**Searching crystals of four elements for a target maximum zone-centre phonon frequency without LO shift**

Using MACE-MPA-0+D3(BJ) in MACE 0.3.16, we calculate the maximum zone-centre phonon frequency without LO shift of 11 crystals of four elements one by one until one reaches 854.51 cm⁻¹, within 20.00 cm⁻¹. Values of the bulk modulus for all candidates, known from earlier calculations, are given here.

| candidate | bulk modulus (GPa) |
|---|---|
| CuSiBiS (R3m) | 64.2 |
| Y2ZrZnO6 (P2_1/c) | 164.0 |
| Cs2Pt3Se2S2 (Fmm2) | 23.8 |
| MgZnIn4O8 (F-43m) | 136.9 |
| LuScTa2O8 (P2) | 153.9 |
| CaHfAl2O6 (P4/mmm) | 200.0 |
| As4Te4SeS (P2/m) | 24.8 |
| ZrTiSn2S8 (P2) | 44.0 |
| YScInN3 (P3m1) | 174.0 |
| LaScSi2O7 (C2) | 135.9 |
| CsPbBr2Cl (P4/mmm) | 22.1 |

Earlier data on crystals of four elements show a tendency that helps here. Those with a higher bulk modulus mostly also have a higher maximum zone-centre phonon frequency without LO shift, and the next candidate is chosen accordingly.

For CuSiBiS, the first candidate, the calculated maximum zone-centre phonon frequency without LO shift is 431.71 cm⁻¹.

Because this is too low, we try YScInN3, which has a higher bulk modulus (174.0 GPa), and obtain 562.88 cm⁻¹.

The value is too low. A higher bulk modulus should help, so CaHfAl2O6 (200.0 GPa) is next. Its result is 841.94 cm⁻¹.

This crystal meets the target of 854.51 cm⁻¹, and the search stops after three runs.